Screening crystals of four elements for a given density

The aim is to find, among 12 crystals of four elements, one with a density of 2.756 g/cm³ (tolerance 0.200 g/cm³). Each candidate is calculated in turn with PBE+rVV10L in VASP.

The mean atomic mass is already known for all candidates:

```
candidate   structure  mean atomic mass (u)
MoSnTe2Se2      P-6m2                 104.6
BaSrZr2Se6      P-6m2                  88.1
CaLi4CdSi2       R-3m                  29.6
HfCoNiRu        F-43m                  99.3
Ba2TiTaO6      P4/mmm                  59.9
PbAs2Te2O2       R-3m                  92.0
ZrPbBr2O2        P4mm                  81.7
Ba2Ag2BiAs      P-6m2                 129.1
Si4Ge4PbC         R3m                  62.2
Ba2TiRuO6       Fm-3m                  52.0
ZnCrTlFe         P4mm                  94.4
WMoTe2S2         P3m1                  99.9
```

Earlier results show that, for crystals of four elements, the density is mostly higher when the mean atomic mass is higher. This guides which candidate comes next. The first candidate is Si4Ge4PbC, with a density of 4.899 g/cm³. Above the target, hence CaLi4CdSi2 next, whose mean atomic mass of 29.6 u is lower. Result: 2.886 g/cm³. That is within tolerance. This crystal is the one looked for, and the search ends.